Density of Al2GaInO6 (R3) as a function of strain along [1-100] under uniaxial stress

Al2GaInO6 (R3): the strain along [1-100] under uniaxial stress that gives a density of 5.49 g/cm³ within 0.01 g/cm³ is sought. Each run uses MACE-MPA-0 in MACE 0.3.16. The grid of settings is fixed at 0, +1.5, +3 and +4.5 %, so every run has to use one of these.

At 0 % the result is 5.53 g/cm³.
As stretching a crystal usually lowers its density, a value that is too high calls for a step toward +1.5 %. That run gives 5.49 g/cm³.
This result is close enough to 5.49 g/cm³, and the search ends.